At which biaxial strain in the (001) plane does NaLaZr2O6 (I-42m) reach a density of 5.37 g/cm³, within 0.01 g/cm³? We settle this with PBE calculations done in VASP. The setup allows runs at -2, -1, 0, +1 and +2 % only, and nothing in between.

The first run, at 0 %, gives 5.30 g/cm³.

Our current value was too low. Physics helps here: stretching a crystal usually lowers its density. That fixes the side of the next setting, -1 %, and the run there gave 5.37 g/cm³.

This lies close enough to the target value of 5.37 g/cm³, so no further runs are needed.